The pressure is sought at which Au (fcc) has a Young's modulus of 56 GPa, with a tolerance of 1 GPa. Calculations with PET-OMAD-S in UPET decide the question. The set of permitted settings is restricted to 0, 1.5, 3, 4.5 and 6 GPa.

Run 1: at 0 GPa, result 51 GPa. An extreme setting was used first and gave a value below the target. The search is thus confined to the settings on the opposite side, of which 1.5 GPa is taken next. It yields 56 GPa. The tolerance is met, and no further runs are needed. The search took two runs.